# Target formation energy: a search over crystals of space group P4/mmm

Which of 9 crystals of space group P4/mmm has a formation energy of -2.05 eV/atom, within 0.08 eV/atom? We compute the formation energy one candidate at a time with SevenNet-l3i5 in SevenNet. The known mean atomic mass of each candidate:

| candidate | mean atomic mass (u) |
|---|---|
| Sr2NbSbO6 | 48.59 |
| SrZnF4 | 38.17 |
| La6ZnAlC2 | 94.98 |
| Ba2InSbO6 | 60.72 |
| ZrHfGe2O6 | 51.10 |
| LiInSe | 66.91 |
| Cs2AuPBr6 | 97.32 |
| GaInTe2 | 109.94 |
| NbVN2 | 42.97 |

Earlier results show that, for crystals of space group P4/mmm, the formation energy is mostly higher when the mean atomic mass is higher. This guides which candidate comes next. The first candidate is LiInSe, with a formation energy of -0.51 eV/atom. Too high. Next is SrZnF4, with the lower mean atomic mass of 38.17 u, giving -3.01 eV/atom. From a straight line through the last two points, the mean atomic mass should be near 49.21 u. We choose Sr2NbSbO6, with 48.59 u, and obtain -2.32 eV/atom. By a straight line through the last two results, the target lies at a mean atomic mass of about 52.67 u. The closest remaining crystal, ZrHfGe2O6 (51.10 u), gives -2.03 eV/atom. The result is within tolerance, so this is the crystal sought, and the search ends after four runs.